This section searches 10 crystals of space group I4_1md for one whose volume per atom is 22.27 Å³, within 0.20 Å³. Each candidate is calculated separately with r2SCAN in the unnamed plane-wave code.

The mean atomic mass of each candidate is already known and is listed below.

| candidate | mean atomic mass (u) |
|---|---|
| WSnO4 | 61.1 |
| HfGeO4 | 52.5 |
| HfSnO4 | 60.2 |
| HfSiO4 | 45.1 |
| LuAgSeS | 98.5 |
| GaIrO4 | 54.3 |
| GeSnO4 | 42.6 |
| ZrMoC | 66.4 |
| HfPbO4 | 74.9 |
| TiMoC | 51.9 |

Among crystals of space group I4_1md, earlier calculations indicate that those with a higher mean atomic mass generally also have a larger volume per atom, and the selection was made on this basis.

Starting with HfGeO4, the calculated value is 10.99 Å³. To raise the result, a candidate with a higher mean atomic mass is selected: LuAgSeS (98.5 u), giving 22.32 Å³. As the result lies within the tolerance, the search ended with this crystal.